Which strain along [111] under uniaxial stress gives ZnNiSb (half-Heusler) a Fermi velocity of 8.527 ×10⁵ m/s, within 0.010 ×10⁵ m/s? Runs with PBEsol in GPAW are used to find it. Runs are available only at 0, +0.5, +1 and +1.5 %.

Run one is at +1.5 % and gives 8.387 ×10⁵ m/s. The starting setting was the most extreme one available. Its value fell short of the target. Settings on the far side do not exist, so the search moved the other way. With +0.5 %, the value is 8.528 ×10⁵ m/s. The search finished after two runs. The last result is within the tolerance.